Using SIESTA with PBEsol+D3(BJ), we calculate the transverse speed of sound of 11 crystals that contain magnesium one by one until one comes to 3.50 km/s, within 0.10 km/s.

The mean atomic masses of the candidates, known in advance, are:

| candidate | structure | mean atomic mass (u) |
|---|---|---|
| Mg2HgTe2Se | I-4m2 | 97.2 |
| MgZnGe2As4 | I-4 | 66.8 |
| MgCd3S4 | P-43m | 61.2 |
| MgCd3Se2S2 | R3m | 72.9 |
| SrMg3O4 | Pm-3m | 28.1 |
| Sr3MgO4 | Pm-3m | 43.9 |
| MgS | rock salt | 28.2 |
| Mg3CdS4 | P-43m | 39.2 |
| MgSe | zinc blende | 51.6 |
| MgO | rock salt | 20.2 |
| MgCdTe2 | P-4m2 | 98.0 |

Candidates are chosen using a trend seen in earlier results for crystals that contain magnesium. Those with a higher mean atomic mass mostly show a lower transverse speed of sound.

The first result, for MgCd3S4, is 1.86 km/s.

The result falls short of the target. We move to a lower mean atomic mass and take Mg3CdS4 (39.2 u), which yields 2.36 km/s.

The value is short of the target, so we pick MgO, whose mean atomic mass is lower at 20.2 u. The calculation gives 6.30 km/s.

The straight line through the last two results reaches the target at a mean atomic mass of about 33.7 u. Next is MgS, whose mean atomic mass of 28.2 u is nearest, and the result is 4.73 km/s.

The search ends without a match. From the results so far and the rule that guided the search, the wanted crystal should have a mean atomic mass between 28.2 u and 39.2 u, but none of the untried candidates lies in that range. The closest result was that of Mg3CdS4, at 2.36 km/s.